# Searching crystals that contain sulfur for a target maximum zone-centre phonon frequency without LO shift

The aim was to identify which of 14 crystals that contain sulfur had a maximum zone-centre phonon frequency without LO shift of 323.03 cm⁻¹ within 10.00 cm⁻¹. Candidates were calculated one after the other with PBEsol in VASP.

The table below gives the known mean atomic mass of each candidate.

| candidate | mean atomic mass (u) |
|---|---|
| Ni3S2 (R32) | 48.04 |
| Hg2SeS (P6_3mc) | 128.05 |
| Zn2BeS3 (P3m1) | 39.33 |
| GeS2 (I-42d) | 45.58 |
| Mg3ZnS4 (Cmmm) | 33.32 |
| CdSe4S (Pmn2_1) | 76.73 |
| Pb4SeS3 (Pm-3m) | 125.49 |
| CaS (rock salt) | 36.07 |
| Zn4CdS5 (R3m) | 53.42 |
| Al3CuP2S2 (P-4m2) | 33.82 |
| Al2S3 (R-3c) | 30.03 |
| CdSnS3 (R32) | 65.46 |
| BaAg2S2 (I4/mmm) | 83.44 |
| Sn2Pb3Se3S2 (R3m) | 116.01 |

Among crystals that contain sulfur, a higher mean atomic mass had mostly gone with a lower maximum zone-centre phonon frequency without LO shift in earlier results, and this was used to select the next candidate.

1. The first candidate was Al2S3, with a calculated maximum zone-centre phonon frequency without LO shift of 410.66 cm⁻¹.
2. As the result was too high, Ni3S2 followed, with a higher mean atomic mass of 48.04 u. It gave 368.00 cm⁻¹.
3. From a straight line through the two latest results, the target was expected near a mean atomic mass of 67.03 u. We therefore calculated CdSnS3, with 65.46 u, and obtained 326.40 cm⁻¹.

The search among crystals ended here, as this candidate matched the target within the tolerance.